At which pressure does the lattice parameter a of Si2Ge2SnC (P3m1) reach 3.602 Å, within 0.009 Å? r2SCAN calculations in VASP are used to find out. No settings other than 0, 5, 10 and 15 GPa can be run.

Starting from 0 GPa gives 3.792 Å. The search moves to 5 GPa, because the value is too high and pressure usually shortens the lattice parameters. The result there is 3.720 Å. The last two runs, joined by a straight line, point to about 13.2 GPa. At 15 GPa, the nearest setting available, the result is 3.608 Å. This meets the target within the tolerance, which ends the search.